The question is this. At which pressure does the lattice parameter c of SrTi2SnO6 (P4/mmm) reach 7.777 Å, within 0.005 Å? Calculations with PBEsol in VASP will answer it. Runs are possible at 0, 2, 4 and 8 GPa, and at no other setting.

The first run, at 0 GPa, gives 7.803 Å. So far the result is too high. It is known that pressure usually shortens the lattice parameters. The search therefore moves to 4 GPa. The value there is 7.750 Å. A linear estimate from the last two results points to about 2.0 GPa. We take the closest setting, 2 GPa, and obtain 7.776 Å. The target of 7.777 Å is thus met. The search required three runs.